At which thickness of a film with (11-20) faces does the electron affinity of MgZn2O3 (P3m1) come to 3.54 eV, within 0.02 eV? We answer this with HSEsol calculations in the unnamed plane-wave code. The geometry of each crystal was first relaxed with PBE. We can run the calculation at 4.9, 6.5, 8.2 and 9.8 Å, and at no other setting.

At 4.9 Å, the first run yields 3.28 eV. An extreme setting was tried first. The value there is too low. Only one direction is left open. Setting 6.5 Å is run next. It yields 3.46 eV. The step helped, but not enough. We continue to 9.8 Å. This gives 3.62 eV. The target lies between the results at 6.5 Å and 9.8 Å. So the next run is at 8.2 Å, between them. It gives 3.53 eV. The result is close enough to 3.54 eV. No further run is needed.